Candidates are taken from 11 crystals that contain barium and calculated one by one with FLEUR at the LDA (VWN) level, until one has a band gap within 0.10 eV of 0.56 eV. The calculations use structures previously relaxed with PBEsol. Each candidate is listed with its known mean atomic mass.

```
candidate    structure  mean atomic mass (u)
BaAuSb        P6_3/mmc                   152
Ba2ZnWO6         Fm-3m                    62
BaCaZr2O6       P4/mmm                    46
BaSrHN              Cm                    60
Ba4NaBi3O       I4/mcm                   135
BaSrBi5Sb       P4/mmm                   174
Ba2Ag2SeC        P-6m2                    97
BaSe         rock salt                   108
BaNi2As2        I4/mmm                    81
BaSrHf2O6          R3m                    68
BaPt2      cubic Laves                   176
```

For crystals that contain barium, earlier results indicate that the band gap is mostly smaller where the mean atomic mass is higher. Candidates are selected accordingly.

For BaSe, the first candidate, the calculation gives 1.81 eV.

Too high. Next candidate with a higher mean atomic mass: BaAuSb (152 u), result 0.00 eV.

Fitting a straight line to the last two points gives a mean atomic mass of about 138 u. Ba4NaBi3O, at 135 u, is the nearest match left. It yields 0.32 eV.

Status: no match. Expected mean atomic mass range, from the results so far and the search rule: 108 u to 135 u. Untried candidates in that range: none. Closest result: Ba4NaBi3O, with 0.32 eV.